### Searching over strain along [010] under uniaxial stress for a target mean nearest-neighbour distance in ZnCd4SeS4 (Cm)

Using Stillinger-Weber in LAMMPS 22 Jul 2025, I searched for the strain along [010] under uniaxial stress that brings the mean nearest-neighbour distance of ZnCd4SeS4 (Cm) to 2.4701 Å, within 0.0006 Å. The available settings are -2.4, -1.2, 0, +1.2 and +2.4 %. No runs are possible between or beyond these values.

The search began at 0 %, with a result of 2.4670 Å. The value so far is too low. Since stretching a crystal usually moves its atoms apart, I moved to +2.4 %, which gave 2.4720 Å.

A linear estimate from the last two runs points to about +1.5 %. I used +1.2 %, the closest available setting, and it gave 2.4699 Å. Since this lies within the tolerance, no further runs were needed. The search took three runs in total.